**Finding a target electron affinity among films that contain oxygen**

Among 14 films that contain oxygen, an electron affinity of 2.48 eV (tolerance 0.10 eV) is sought. Each candidate is calculated in turn with HSEsol using VASP. Before these calculations, all structures were relaxed with PBEsol. From earlier calculations, the band gap values are as follows.

| candidate | crystal structure | film | band gap (eV) |
|---|---|---|---|
| Si2N2O(010) | Cmc2_1 | 11.0 Å | 4.6 |
| ScTaO4(010) | P2/c | 11.4 Å | 5.6 |
| TiSiN2O(010) | Cc | 5.8 Å | 3.2 |
| Y2ScAlO6(11-20) | – | 8 Å, O at the surface | 5.2 |
| HfGeO4(001) | P2/c | 7.4 Å | 4.3 |
| Sc2AlCu3O6(11-20) | – | 10 Å, Al at the surface | 3.6 |
| SiGeO4(100) | P-42_1m | 6.5 Å | 4.8 |
| LaTaN2O(110) | Fmmm | 11.2 Å | 2.1 |
| Mg4Sb2O(001) | I4/mmm | 14.4 Å | 0.4 |
| WO3(11-20) | P6/mmm | 8.6 Å | 1.7 |
| Sc2BiBrO4(101) | – | 7 Å, O at the surface | 3.9 |
| TaInO4(001) | P2/c | 7.8 Å | 4.2 |
| CdO(11-20) | wurtzite | 5.4 Å | 2.1 |
| SnO2(0001) | P3_221 | 10.4 Å | 3.3 |

Trend from earlier results, limited to films that contain oxygen: larger band gap, mostly smaller electron affinity. Candidates are picked accordingly.

1. Run 1 is Sc2BiBrO4(101). Its electron affinity is 2.18 eV.
2. The value is below the target, so SnO2(0001) comes next. Its band gap, 3.3 eV, is smaller, and its result is 5.31 eV.
3. The straight line through the last two results reaches the target at a band gap of about 3.8 eV, and Sc2AlCu3O6(11-20) (3.6 eV) is closest among those left. It gives 2.46 eV.

This crystal meets the criterion, so no further candidates are checked.